Which biaxial strain in the (0001) plane brings the volume per atom of NiO2 (P-3m1) to 10.210 Å³? We accept results within 0.020 Å³. Each run is done with the unnamed code at the PBE+D3(BJ) level. The list of possible settings is fixed: -1.5, -0.75, 0, +0.75 and +1.5 %. Runs at other settings are not possible.

Starting point: -1.5 %. This gives 9.957 Å³. So far the result is too low. From physics, stretching a crystal usually gives it more volume. The next setting is chosen on the side this points to. 0 % gives 10.123 Å³. From a linear estimate, the target lies at about +0.79 %. We pick +0.75 %, the nearest available setting, and get 10.205 Å³. We have our setting. +0.75 % yields 10.205 Å³, within range of 10.210 Å³, after three runs.